The question is: what share of N replaced by P brings the lattice parameter b of Zr3HfN4 (Cmmm) to 9.355 Å, to within 0.020 Å? The calculations use r2SCAN in VASP 6.6.1. Only the following settings can be used in a run: 0, 6.25, 12.5 and 25 %.

The first run, at 25 %, gives 9.553 Å. The result of the first run, made at the edge of the range of settings, was above the target. This leaves settings on one side only. Of these, 6.25 % is run next, with the result 9.239 Å. The linear estimate from the last two runs is about 13.2 %. At 12.5 %, the nearest available setting, the result is 9.345 Å. This lies within the tolerance around the target, and the search is complete after three runs.